## How the biaxial strain in the (001) plane must be set to reach the wanted density in Ti2Nb2MoN5 (Cm)

Find the biaxial strain in the (001) plane that brings the density of Ti2Nb2MoN5 (Cm) to 7.318 g/cm³ within 0.010 g/cm³. Calculations use PET-OMAD-S in UPET 0.3.1. The available settings are 0, +1.2, +2.4 and +3.6 %. Runs cannot be performed anywhere else.

We start at 0 % and obtain 7.489 g/cm³.

At present the value is too high. It is known that stretching a crystal usually lowers its density, so the search moves to +1.2 %. This gives 7.395 g/cm³.

A straight line through the two latest results meets the target near +2.2 %, so the next run is at +2.4 %: 7.311 g/cm³.

This falls within the tolerance, which ends the search.